### Progress on screening crystals that contain tellurium by elastic constant C33

This search goes through 14 crystals that contain tellurium looking for an elastic constant C33 of 104.69 GPa, within 5.00 GPa. We run PBEsol in VASP 6.6.1 on one candidate at a time.

From previous calculations we know the mean nearest-neighbour distance for every candidate. Here they are:

| candidate | structure | mean nearest-neighbour distance (Å) |
|---|---|---|
| GeSn2Te2Se | P3m1 | 2.94 |
| ZnCd2Te2Se | I-4m2 | 2.65 |
| NiTe | NiAs type | 2.61 |
| Zn2HgTe3 | P3m1 | 2.66 |
| ZrTe | WC type | 2.89 |
| Ge2SnTe3 | P3m1 | 2.91 |
| Zn2AlAuTe4 | I-42m | 2.64 |
| Tl2TeS4 | I4/m | 2.59 |
| BaTiTe3 | P3m1 | 2.93 |
| InAuTe2 | I-42d | 2.74 |
| NaBiTeSe | R3m | 3.01 |
| KInTe2 | I4/mcm | 3.03 |
| Zn3Te2S | P3m1 | 2.47 |
| AgInTe2 | P-4m2 | 2.76 |

Previous calculations on crystals that contain tellurium show a pattern: where the mean nearest-neighbour distance is larger, the elastic constant C33 is mostly lower. This steers our choice.

Starting with Ge2SnTe3, we get an elastic constant C33 of 52.99 GPa.

To bring the value up to the target, we chose a crystal with a smaller mean nearest-neighbour distance, namely InAuTe2 at 2.74 Å. The result is 62.90 GPa.

The value is too low, so we went for Tl2TeS4, which has a smaller mean nearest-neighbour distance of 2.59 Å. It gives 69.02 GPa.

Too low. Going to a smaller mean nearest-neighbour distance, we tried Zn3Te2S (2.47 Å) and got 106.34 GPa.

This crystal meets the target of 104.69 GPa, which completes the search.